Screening of arsenic-doped crystals by change in volume per atom

Goal: find among 12 arsenic-doped crystals one with a change in volume per atom of 0.66 % within 0.10 %. Candidates are calculated one after another using r2SCAN in the unnamed plane-wave code. For each candidate, the distance to the site's neighbours is already known from earlier calculations. The values are:

```json
[
  {"candidate": "Si7Sn", "crystal structure": "P3m1", "defect": "As-doped, cell of 32 atoms", "mean distance to neighbours (Å)": 2.464},
  {"candidate": "BeCd3S4", "crystal structure": "P-43m", "defect": "As-doped, cell of 32 atoms", "mean distance to neighbours (Å)": 2.250},
  {"candidate": "BaYAgTe3", "crystal structure": "Cmcm", "defect": "As-doped, cell of 36 atoms", "mean distance to neighbours (Å)": 2.777},
  {"candidate": "ThRu2Ge2", "crystal structure": "I4/mmm", "defect": "As-doped, cell of 25 atoms", "mean distance to neighbours (Å)": 2.470},
  {"candidate": "BaTe", "crystal structure": "CsCl type", "defect": "As-doped, cell of 32 atoms", "mean distance to neighbours (Å)": 3.582},
  {"candidate": "CuBC4N4", "crystal structure": "P-43m", "defect": "As-doped, cell of 40 atoms", "mean distance to neighbours (Å)": 1.641},
  {"candidate": "Ga2InP3", "crystal structure": "Cm", "defect": "As-doped, −3.6% biaxial strain in the (11-20) plane, cell of 24 atoms", "mean distance to neighbours (Å)": 2.470},
  {"candidate": "MgCd5S6", "crystal structure": "P3m1", "defect": "As-doped, cell of 36 atoms", "mean distance to neighbours (Å)": 2.590},
  {"candidate": "SiO2", "crystal structure": "P6_322", "defect": "As-doped, cell of 36 atoms", "mean distance to neighbours (Å)": 2.266},
  {"candidate": "SiGe2Sn", "crystal structure": "P-4m2", "defect": "As-doped, cell of 32 atoms", "mean distance to neighbours (Å)": 2.579},
  {"candidate": "Si5Ge7", "crystal structure": "C2", "defect": "As-doped, cell of 36 atoms", "mean distance to neighbours (Å)": 2.484},
  {"candidate": "GeSnSb2Te5", "crystal structure": "Cm", "defect": "As-doped, cell of 36 atoms", "mean distance to neighbours (Å)": 2.839}
]
```

Earlier results for arsenic-doped crystals show a trend. Those with a larger distance to the site's neighbours mostly have a smaller change in volume per atom. This guides the choice of the next candidate.

1. Starting candidate: As-doped CuBC4N4, with 3.59 %.
2. The value is too high, so the search moves to a larger distance to the site's neighbours. As-doped SiGe2Sn has 2.579 Å, and its result is 0.75 %.

The target was 0.66 %. This crystal meets it. No further candidates are needed.